Step by step: matching a target formation energy among crystals of space group Pnma that contain rhodium

Our goal is a crystal with a formation energy of -0.58 eV/atom, within 0.05 eV/atom, chosen from 16 crystals of space group Pnma that contain rhodium. The calculations use PBE+U in VASP, and we run them for one candidate at a time.

The following table gives one value per candidate: its volume per atom, as found in earlier calculations.

| candidate | volume per atom (Å³) |
|---|---|
| GdAgRh | 20.69 |
| Gd2Zn2CuRh | 19.51 |
| CoRhBO4 | 9.71 |
| GdGaRh | 19.65 |
| GdZnRh | 19.56 |
| NdGdCd2Rh2 | 22.13 |
| CdCoRhO4 | 10.42 |
| EuGaRh | 21.14 |
| NaVRhO4 | 10.69 |
| EuRhSi | 19.45 |
| NdEuZn2Rh2 | 20.58 |
| EuInRh | 23.70 |
| EuTlRh | 24.43 |
| EuRhAs2 | 21.84 |
| GdAlRh | 19.73 |
| Gd2RhAs3 | 22.54 |

Among crystals of space group Pnma that contain rhodium, a larger volume per atom mostly goes together with a higher formation energy, as earlier results show. This gives us a useful hint for choosing the next candidate. First we take GdGaRh, for which the formation energy is -0.83 eV/atom. Too low, so next comes NdGdCd2Rh2 with a larger volume per atom of 22.13 Å³, giving -0.55 eV/atom. Because this result is within the tolerance, this crystal is the one we were looking for.